Our goal is a crystal with a formation energy of −0.5266 eV/atom, within 0.0300 eV/atom, among 10 crystals that contain tungsten. With r2SCAN+rVV10 in VASP, we calculate one candidate at a time until we find one.

The following table shows the known mean atomic mass of all candidates.

| candidate | mean atomic mass (u) |
|---|---|
| Nb2W2CN (P4mm) | 96.58 |
| W3Mo (P2/m) | 161.87 |
| VWSe2S2 (P3m1) | 76.14 |
| Ta3WTe7S (Pm) | 137.66 |
| TaWMo (P3m1) | 153.58 |
| NbW2Si6 (C222) | 69.90 |
| NiW2 (fluorite) | 142.12 |
| NbWSe3S (P3m1) | 90.95 |
| ReW2MoTe8 (Pmm2) | 139.22 |
| WMoTe2SeS (P3m1) | 107.67 |

We can guide the search with a trend seen in earlier results for crystals that contain tungsten: where the mean atomic mass is higher, the formation energy is mostly higher as well.

1. Our first choice is ReW2MoTe8. Its formation energy is −0.0774 eV/atom.
2. Since we are above the target, the next candidate should have a lower mean atomic mass. We choose WMoTe2SeS, whose mean atomic mass is 107.67 u, and get −0.4655 eV/atom.
3. A straight line through the last two results puts the target at a mean atomic mass of about 102.70 u. Of the candidates left, Nb2W2CN is closest, at 96.58 u. It gives −0.5947 eV/atom.

At this point the search comes to an end without finding the crystal it was meant to find. What we have learned so far, together with the guiding rule, narrows the expected mean atomic mass to the range from 96.58 u to 107.67 u, but no candidate left untried has a value in that range. Of all the crystals computed, WMoTe2SeS came closest, with −0.4655 eV/atom.